Which of 11 crystals that contain gold has a maximum zone-centre phonon frequency without LO shift of 202.9 cm⁻¹, within 10.0 cm⁻¹? The maximum zone-centre phonon frequency without LO shift is calculated with PBE in the unnamed code, one candidate at a time.

Here are the mean nearest-neighbour distances of all candidates, taken from earlier calculations.

```
candidate   structure  mean nearest-neighbour distance (Å)
Na2Au2GePb         Cm                                 2.81
CuAu5Sn6        P-3m1                                 2.80
V2Au4O7         P-3m1                                 1.98
MgAu2SiS4      Pmn2_1                                 2.24
In4Au6SnBi       C2/m                                 2.89
Zr3Au           Pm-3n                                 2.84
CsAu3PCl         P3m1                                 2.59
Au7Pd           Fm-3m                                 2.92
NbAu3Se4        P-43m                                 2.55
LaAu2Si2       I4/mmm                                 2.65
NiAuSn8          C222                                 2.76
```

The choice is guided by a trend seen earlier for crystals that contain gold. Those with a larger mean nearest-neighbour distance mostly show a lower maximum zone-centre phonon frequency without LO shift. Candidate 1 is In4Au6SnBi. The calculation gives 138.5 cm⁻¹. Below the target. Next is CuAu5Sn6, with a mean nearest-neighbour distance of 2.80 Å, which is smaller. The calculation gives 197.9 cm⁻¹. So this crystal meets the target 202.9 cm⁻¹, and no further candidates need to be checked.